Finding the pressure at which Si3Ge3PbC (R3m) reaches a target density

For Si3Ge3PbC (R3m), the pressure is sought at which the density comes to 5.503 g/cm³, with a tolerance of 0.020 g/cm³. Each run is an r2SCAN calculation in VASP. Calculations are available only at 0, 1.5, 3 and 6 GPa.

At 6 GPa, the starting point, the value is 5.737 g/cm³. So far the value is too high. It is known that pressure raises the density. The next run accordingly used 3 GPa and obtained 5.577 g/cm³.

A straight line through the previous two results crosses the target at about 1.6 GPa. Taking the nearest available setting, 1.5 GPa, yields 5.490 g/cm³. This meets the target 5.503 g/cm³ within the tolerance, and no further run is needed.